The aim here is to find the share of Ga replaced by Sc at which the volume per atom of AlGa3O6 (R3) reaches 9.98 Å³, within 0.07 Å³. This is done with calculations using PBEsol in VASP 6.6.1. It should be kept in mind that runs are possible only at 0, 33.3, 66.7 and 100 %.

Starting at 100 %, the calculated value is 10.74 Å³. Since the first result was too high and it came from the setting at the very end of the range, the search had to move in the only direction left. This led to 66.7 %, which gave 10.20 Å³. The result is closer but still short of the target, so the next run is at 0 %, further in the same direction. It gives 9.43 Å³. Following a straight line through the last two points, the target should be reached at about 48 %. At 33.3 %, the closest setting available, the result is 9.85 Å³. No setting gives a result within the tolerance. The settings 33.3 % and 66.7 % are next to each other, and the target of 9.98 Å³ falls between their results. Of the two, 33.3 % comes closest with 9.85 Å³, and a linear interpolation places the target at roughly 46 %.